# Which biaxial strain in the (100) plane gives Li2MnSiO4 (I-42m) the volume per atom I wanted

To find the biaxial strain in the (100) plane that brings the volume per atom of Li2MnSiO4 (I-42m) to 10.295 Å³ (within 0.010 Å³), I ran a series of PBEsol calculations in VASP. For this I'm restricted to runs at -1, -0.5, 0, +0.5 and +1 %.

First I tried 0 %. That gives 10.354 Å³.

The result so far is too high, and stretching a crystal usually gives it more volume. That points to −1 %, and the run there gave 10.225 Å³.

A straight line through the last two runs reaches the target at about −0.46 %. The nearest setting I can use is −0.5 %, which gives 10.289 Å³.

This is close enough to 10.295 Å³, so no further runs were needed.